Among 11 crystals that contain fluorine, the target is a band gap of 10.65 eV to within 0.40 eV. Calculations use r2SCAN+D3(BJ)-ATM in the unnamed code and treat one candidate at a time.

Earlier calculations give the volume per atom of each candidate, listed below.

| candidate | volume per atom (Å³) |
|---|---|
| Ba2CuO2F (R-3m) | 21.249 |
| LiF (rock salt) | 7.822 |
| Ti3Br4Cl2F6 (C2/m) | 23.852 |
| KMgF3 (cubic perovskite) | 12.496 |
| C5F4 (P2_1/c) | 12.114 |
| TiCl2F2 (Cmmm) | 22.714 |
| Ti3Br2Cl4F6 (C2/m) | 23.312 |
| Au2BrF (I4_1md) | 22.189 |
| CF4 (C2/c) | 12.705 |
| H3C8NOF2 (P2_1/c) | 10.108 |
| SbI3F8 (P-1) | 21.893 |

The search draws on a trend seen earlier for crystals that contain fluorine: a larger volume per atom mostly comes with a smaller band gap.

The first candidate is SbI3F8, with a band gap of 1.96 eV. The result falls short of the target. Moving to a smaller volume per atom, we take LiF (7.822 Å³), which gives 10.47 eV. The search therefore ends: this is the crystal sought.